Which of 12 crystals of space group I4/mmm has a density of 6.66 g/cm³, within 0.10 g/cm³? The density is calculated with PBEsol+D3 in SIESTA, one candidate at a time.

Known values of the mean atomic mass for the candidates are listed here.

| candidate | mean atomic mass (u) |
|---|---|
| Li2Ag2I2O | 71 |
| Ca2ZnCl2O2 | 35 |
| InTe | 121 |
| Ba2GeO4 | 59 |
| CaC2 | 21 |
| Na2Li2I2O | 47 |
| Ba4As2O | 102 |
| CaSe2 | 66 |
| Ba2Zn3As2O2 | 73 |
| K2Li2I2O | 52 |
| Na2HgO2 | 56 |
| Ca2ZnN2 | 35 |

The choice of candidate rests on a trend from earlier results for crystals of space group I4/mmm. Those with a higher mean atomic mass mostly show a higher density.

First comes Ca2ZnN2, whose density is 3.78 g/cm³.

This is too low, so the next candidate has a higher mean atomic mass: Ba2Zn3As2O2, at 73 u. It gives 6.62 g/cm³.

With 6.62 g/cm³, Ba2Zn3As2O2 meets the target after two runs.